For VPb2Se2ClO8 (P2_1), the minimum direct gap is to be brought to 2.368 eV, within 0.020 eV, by varying the pressure. Calculations with HSE06 in VASP supply the values. The crystal structures were relaxed beforehand with r2SCAN. No setting other than 0, 2, 4 and 6 GPa is available for a run.

The search begins at 0 GPa, which gives 2.552 eV.

A value too high at the extreme setting leaves settings on one side only. Of these, 2 GPa comes next. Its result is 2.361 eV.

This is within the tolerance, and the search ends.